## Matching a desired maximum zone-centre phonon frequency without LO shift within crystals of space group R-3m that contain oxygen

The question is which of 14 crystals of space group R-3m that contain oxygen has a maximum zone-centre phonon frequency without LO shift of 726.90 cm⁻¹, within 30.00 cm⁻¹. Candidates were calculated one after another with MACE-MPA-0+D3(BJ) using MACE. Values of the mean nearest-neighbour distance, obtained in earlier calculations, are available for all candidates and are listed below.

| candidate | mean nearest-neighbour distance (Å) |
|---|---|
| LiCoO2 | 1.99 |
| ZrHf3O8 | 2.18 |
| Cs2MgS2O6 | 1.90 |
| Cs2HgS2O6 | 1.93 |
| Ba2ZnB2O6 | 1.71 |
| NaCoO2 | 2.05 |
| Cs2CdS2O6 | 1.92 |
| Cs2ZnS2O6 | 1.90 |
| AlGaAu2O4 | 2.01 |
| Mg3Zn2O5 | 2.12 |
| Cu3AgO2 | 1.89 |
| NaCrO2 | 2.13 |
| Ba2CaB2O6 | 1.74 |
| LiInO2 | 2.21 |

In the search, use was made of the tendency, seen in earlier results for crystals of space group R-3m that contain oxygen, of a larger mean nearest-neighbour distance to go mostly with a lower maximum zone-centre phonon frequency without LO shift.

The first candidate is Cs2ZnS2O6, whose maximum zone-centre phonon frequency without LO shift was calculated as 848.00 cm⁻¹.

As the value exceeded the target, LiCoO2, whose mean nearest-neighbour distance is larger at 1.99 Å, was calculated next and gave 557.62 cm⁻¹.

According to a linear estimate, a mean nearest-neighbour distance of about 1.94 Å is required. The nearest candidate left is Cs2HgS2O6, at 1.93 Å, which gave 825.23 cm⁻¹.

The search was concluded without a match. On the basis of the results obtained and the rule by which the search was guided, the sought crystal would be expected to have a mean nearest-neighbour distance between 1.93 Å and 1.99 Å, but none of the remaining untried candidates falls in that range. The closest value found was that of Cs2HgS2O6, at 825.23 cm⁻¹.